## Which biaxial strain in the (0001) plane gives ReMoSe2S2 (P-6m2) the wanted density of states near the Fermi level

We searched for the biaxial strain in the (0001) plane that gave ReMoSe2S2 (P-6m2) a density of states near the Fermi level of 0.548 states/eV per atom, within 0.007 states/eV per atom. The calculations used LDA in GPAW 26.7.0. A prior relaxation with r2SCAN+D3(BJ) supplied the crystal structures. Runs were possible only at -1, -0.5, 0, +0.5 and +1 %.

We started at -1 %. The result was 0.406 states/eV per atom.

The first run sat at the edge of the available settings, and its value came out too low. That left one side to search. 0 % came next and gave 0.471 states/eV per atom.

A straight line through the last two runs reached the target at about +1.18 %. The nearest available setting was +1 %. It gave 0.549 states/eV per atom.

The result was close enough to the target of 0.548 states/eV per atom. The search ended after three runs.